Target: a strain normal to the plane of -0.4 % for MgGeN2 (R3m), within 0.1 %. Calculations with PBE in VASP search over biaxial strain in the (0001) plane. The search is limited to runs at -2, -1, +1 and +2 %.

The first run, at -2 %, gives 0.7 %. The value so far is too high. Since a crystal that is stretched in a plane usually gets thinner across it, the next run uses -1 %, which gives 0.4 %. The last two runs, joined by a straight line, point to about +1.7 %. +2 % is the closest available and gives -0.7 %. A linear estimate from the last two runs puts the target near +1.2 %. The closest setting, +1 %, yields -0.4 %. This is within tolerance of the target, -0.4 %, and the search ends after four runs.